Calculations with PET-MAD-S 1.6 in UPET 0.3.1 were made, one candidate at a time, to find which of 12 crystals that contain magnesium reached a maximum zone-centre phonon frequency without LO shift of 354.53 cm⁻¹, within 10.00 cm⁻¹. The volume per atom of each candidate was already known from earlier calculations and is listed below.

| candidate | volume per atom (Å³) |
|---|---|
| Mg10Al3Cd (Cm) | 21.36 |
| Mg10AlTl (C2) | 22.09 |
| CaMgHN (I-4m2) | 13.25 |
| Mg3Se2S (P-3m1) | 19.56 |
| MgF2 (fluorite) | 9.91 |
| MgZnHgTe3 (P3m1) | 32.52 |
| Na2Mg2CS (P4mm) | 18.23 |
| LuMg (CsCl type) | 25.49 |
| MgZr (WC type) | 22.46 |
| MgZn2Hg3S6 (P3m1) | 23.26 |
| Mg2Sn (antifluorite) | 25.64 |
| Mg2Zn2TeSe3 (Cm) | 26.03 |

In selecting candidates, I relied on the trend found earlier for crystals that contain magnesium: those with a larger volume per atom mostly showed a lower maximum zone-centre phonon frequency without LO shift. Starting with MgZr, the maximum zone-centre phonon frequency without LO shift was found to be 237.38 cm⁻¹. As the result lay below the target, Mg3Se2S was taken next for its smaller volume per atom of 19.56 Å³, and it gave 349.44 cm⁻¹. This crystal therefore matched the target of 354.53 cm⁻¹, and the search was complete after two runs.